Which of these 9 crystals of space group P1 has an effective hole mass of 0.5 mₑ, within 0.1 mₑ? We find out by calculating effective hole mass for one candidate after another with r2SCAN+rVV10 in the unnamed plane-wave code.

Earlier calculations give us the band gap for each candidate, listed here:

| candidate | band gap (eV) |
|---|---|
| ScAlGa2O6 | 3.8 |
| Zn2HgS3 | 1.1 |
| W3Te4S2 | 1.0 |
| ScAl3Ga4O12 | 3.9 |
| Y2TaNbO8 | 3.2 |
| W3Te2S4 | 1.0 |
| Zn2HgSe3 | 0.6 |
| Sc3AlGa4O12 | 3.8 |
| Zn2HgTe3 | 0.5 |

For crystals of space group P1, a larger band gap has mostly gone with a larger effective hole mass in earlier results, so that's a useful guide here.

The first candidate is W3Te4S2, which gives 1.1 mₑ. Since the result is above the target, we pick Zn2HgTe3 with its smaller band gap of 0.5 eV. That gives 0.3 mₑ. From a straight line through the last two results, the target sits at about 0.6 eV in band gap. Nearest of the remaining candidates is Zn2HgSe3 (0.6 eV), which gives 0.5 mₑ. This one meets the target of 0.5 mₑ within the tolerance, which makes it the crystal we were after.